Calculations with revPBE in Quantum ESPRESSO 7.5, carried out for one candidate at a time, are used to find which of 10 crystals that contain phosphorus has a band gap of 3.93 eV within 0.05 eV. A relaxation with PBEsol preceded these calculations and supplied the crystal structures. For each candidate, the mean atomic mass is available in advance:

```
candidate,structure,mean atomic mass (u)
BaAlPO3F2,P-62c,35
In2AsP,R3m,84
Al3Sb2P,I-4m2,59
GaP,wurtzite,50
Ga3P2N,Imm2,48
Al3P2N,Imm2,26
AlGaInAs2P,Pm,65
BP,zinc blende,21
LiPN2,I-42d,16
NbP,I4_1md,62
```

Earlier results for crystals that contain phosphorus show that those with a higher mean atomic mass mostly have a smaller band gap. This trend guides the choice of candidates.

1. In2AsP is taken first and gives 0.18 eV.
2. As the result falls short of the target, the next candidate has a lower mean atomic mass. This is LiPN2, at 16 u, which gives 3.92 eV.

This crystal thus meets the target of 3.93 eV within the tolerance and ends the search after two runs.